Using PET-MAD-S 1.6 in UPET, the isotopically pure lattice thermal conductivity at 300 K of 13 crystals of space group I-4 is calculated one at a time until one comes to 5.5 W/(m K), within 1.0 W/(m K). Below, each candidate is listed with its mean atomic mass, which was known beforehand.

```
candidate   mean atomic mass (u)
YAl2InN4                   39.21
BeSO4                      17.51
Al2HgTe4                  109.28
Zr2SiGeO8                  34.26
Cu2ZnSnSe4                 78.38
Al4GaAs5                   55.23
Al2CuAgTe4                 91.97
Al2HgS4                    54.68
HgAl2Se4                   81.49
HfGe2SnO8                  47.54
ZrHfGe2O8                  45.25
In2CuAgTe4                113.93
ScAl2InN4                  33.72
```

Earlier results for crystals of space group I-4 show that those with a higher mean atomic mass mostly have a lower isotopically pure lattice thermal conductivity at 300 K, so I used that to guide the choice.

The first calculation, for ZrHfGe2O8, gave 10.4 W/(m K). Since the result is above the target, I moved to a higher mean atomic mass and took Al4GaAs5 (55.23 u), which gave 42.2 W/(m K). Here the rule of thumb failed: Al4GaAs5 moved the result away from the target. Other things besides the mean atomic mass play a part, and the search went on. Since the result is above the target, I moved to a higher mean atomic mass and took In2CuAgTe4 (113.93 u), which gave 3.4 W/(m K). The linear estimate from the last two results is a mean atomic mass of about 110.75 u. The remaining candidate nearest to that is Al2HgTe4, at 109.28 u, and it gave 2.0 W/(m K). With Al2HgTe4, the result went the wrong way, which shows that the mean atomic mass doesn't decide everything. I continued the search. Since the result is below the target, I moved to a lower mean atomic mass and took HgAl2Se4 (81.49 u), which gave 2.1 W/(m K). Since the result is below the target, I moved to a lower mean atomic mass and took Cu2ZnSnSe4 (78.38 u), which gave 5.6 W/(m K). Since that is close enough to 5.5 W/(m K), this crystal is the one the search was meant to find, and the search ends after six runs.